The band gap of 11 crystals of space group Cmc2_1 is to be calculated with LDA in VASP, one candidate at a time, until one meets 0.8 eV within 0.1 eV. Before these calculations, the structures had been relaxed with PBEsol. The table below gives the known mean atomic mass of each candidate.

| candidate | mean atomic mass (u) |
|---|---|
| HfGeTe4 | 126.9 |
| Ti2N2O | 27.9 |
| Na2GeO3 | 27.8 |
| Hf2GeN2O3 | 63.2 |
| Ba2CdAs2 | 107.4 |
| K2S3 | 34.9 |
| MnS | 43.5 |
| Si2N2O | 20.0 |
| WP2 | 81.9 |
| Ag2GeO3 | 56.1 |
| MoCS | 46.7 |

Among crystals of space group Cmc2_1, a higher mean atomic mass has mostly gone with a smaller band gap in earlier results, which helped direct the search.

The search starts with MoCS, for which the band gap is 0.0 eV. To raise the result, we choose a crystal with a lower mean atomic mass, Na2GeO3 at 27.8 u, which gives 2.9 eV. Following a linear estimate of about 41.5 u for the mean atomic mass, we choose MnS, the closest remaining candidate at 43.5 u, and obtain 0.8 eV. That places it within the tolerance, and the search concludes after three runs.